Among 8 crystals that contain nitrogen, one with an effective hole mass of 0.204 mₑ is sought. The tolerance is 0.040 mₑ. Candidates are calculated one after the other with PBEsol+D3(BJ) in SIESTA 5.4.2. The crystal structures were relaxed beforehand with r2SCAN. Earlier calculations supply the band gap. The table gives it for every candidate.

```
candidate,structure,band gap (eV)
As3N5,Imm2,1.0
AlN,zinc blende,3.2
AlIn3N4,Pm,0.5
SnH5CI3N2,Amm2,0.7
Si2SnN4,P2_1/m,2.3
ZnGeN2,Pna2_1,2.0
GaN,zinc blende,1.8
Al3Ga3In2N8,Pm,1.2
```

Earlier results cover crystals that contain nitrogen. In them, a larger effective hole mass usually accompanies a larger band gap. That trend guides which candidate comes next.

The search starts with ZnGeN2. The result is 0.512 mₑ. The result is too high. Next comes Al3Ga3In2N8, with a smaller band gap of 1.2 eV. Its value is 0.593 mₑ. The value for Al3Ga3In2N8 lies further off than before. Other things besides the band gap matter. The search proceeds. Since the value was too high, the next candidate needed a smaller band gap. AlIn3N4, at 0.5 eV, was run and gave 0.198 mₑ. This crystal is the one sought. The search ends.